Among 12 point defects in crystals that contain tellurium, the aim is to find one with a change in volume per atom of -1.412 %, within 0.100 %. The change in volume per atom is calculated with PBE+D3(BJ) in GPAW 26.7.0, one candidate at a time. The distance to the site's neighbours of every candidate is known from earlier calculations. The following table collects these values.

<table>
<tr><th>candidate</th><th>crystal structure</th><th>defect</th><th>mean distance to neighbours (Å)</th></tr>
<tr><td>Ga2TeSe</td><td>P6_3mc</td><td>Zn-doped, cell of 32 atoms</td><td>2.56</td></tr>
<tr><td>PdTeSe</td><td>P3m1</td><td>Br-doped, cell of 36 atoms</td><td>2.71</td></tr>
<tr><td>Ga4Te3Se</td><td>P3m1</td><td>Si-doped, cell of 32 atoms</td><td>2.57</td></tr>
<tr><td>Ga2In2TeSe3</td><td>P3m1</td><td>16.7% Cl</td><td>2.83</td></tr>
<tr><td>Ga2TeS</td><td>P-6m2</td><td>6.25% Zn, +1.5% biaxial strain in the (0001) plane</td><td>2.56</td></tr>
<tr><td>GaIn3Te2Se2</td><td>P3m1</td><td>As-doped, cell of 32 atoms</td><td>2.48</td></tr>
<tr><td>InSbTe3</td><td>R3m</td><td>8.33% Br</td><td>3.03</td></tr>
<tr><td>Hf3TeSe3S2</td><td>P3m1</td><td>Sb-doped, cell of 36 atoms</td><td>2.88</td></tr>
<tr><td>GaIn3TeSe3</td><td>P3m1</td><td>I-doped, cell of 32 atoms</td><td>2.84</td></tr>
<tr><td>BiSbTe2Se</td><td>Pm</td><td>25% P</td><td>2.71</td></tr>
<tr><td>Sb2Te2Se</td><td>Cm</td><td>25% I</td><td>3.23</td></tr>
<tr><td>In8Te3Se3S2</td><td>P3m1</td><td>4.17% Si</td><td>2.42</td></tr>
</table>

The choice among candidates rests on a trend seen earlier for point defects in crystals that contain tellurium. There, a larger change in volume per atom mostly accompanies a larger distance to the site's neighbours. First, Sb-doped Hf3TeSe3S2 is examined. Its change in volume per atom is 0.434 %. This result is too high. A crystal with a smaller distance to the site's neighbours is taken next. This is Br-doped PdTeSe, with a distance to the site's neighbours of 2.71 Å, and it gives 0.899 %. For Br-doped PdTeSe, the value moved the wrong way. The distance to the site's neighbours alone does not determine the result. Further candidates are examined. Since the result is too high, a candidate with a smaller distance to the site's neighbours is chosen. As-doped GaIn3Te2Se2 has a distance to the site's neighbours of 2.48 Å and gives -2.154 %. The result is below the target. Moving to a larger distance to the site's neighbours leads to Zn-doped Ga2TeSe, whose distance to the site's neighbours is 2.56 Å. The calculation gives -1.392 %. With this result the sought crystal is found. The search is complete.